Setting the mean nearest-neighbour distance of SiGeSn (Cm) through the choice of biaxial strain in the (100) plane

At which biaxial strain in the (100) plane does the mean nearest-neighbour distance of SiGeSn (Cm) come to 2.499 Å, within 0.001 Å? This is determined with SevenNet-l3i5 in SevenNet 0.13.0. Calculations are available only at -0.8, 0, +0.8 and +1.6 %.

We start at +1.6 %, which gives 2.505 Å. The value so far is too high. Since stretching a crystal usually moves its atoms apart, the next setting is +0.8 %, which gives 2.500 Å. This is within tolerance of the target, and the search ends.